### Matching a required Debye temperature within crystals that contain nitrogen

Goal: pick, from 13 crystals that contain nitrogen, a crystal with a Debye temperature of 432.9 K within 20.0 K. The Debye temperature comes from PET-OMat-S runs in UPET, one candidate at a time.

We already know the volume per atom of each candidate from earlier calculations, listed here.

| candidate | structure | volume per atom (Å³) |
|---|---|---|
| ZrHf2TiN4 | C2/m | 11.355 |
| AlIn7Sb2N6 | Pm | 20.131 |
| ZrHfNbN3 | P-3m1 | 11.605 |
| TiNbCN | I4_1md | 10.634 |
| Ti2SiN | R-3m | 12.649 |
| HfTiSnN3 | I4mm | 11.955 |
| Si3Ge3N8 | R3 | 10.676 |
| Al4PN3 | R3m | 12.616 |
| Al3GaIn2N6 | P3m1 | 12.544 |
| YGaIn3N5 | R3m | 15.731 |
| Ti4MoCN4 | R3m | 9.816 |
| TaNbCN | Pmma | 11.037 |
| Cr3W2N5 | P-6m2 | 9.272 |

For crystals that contain nitrogen, earlier results link a larger volume per atom to a lower Debye temperature in most cases, and the search follows this trend.

Starting with YGaIn3N5, we obtain 342.9 K.

The result falls short of the target. We move to a smaller volume per atom and take Ti2SiN (12.649 Å³), which yields 429.1 K.

The result lies within the tolerance, so this is the crystal we look for, found after two runs.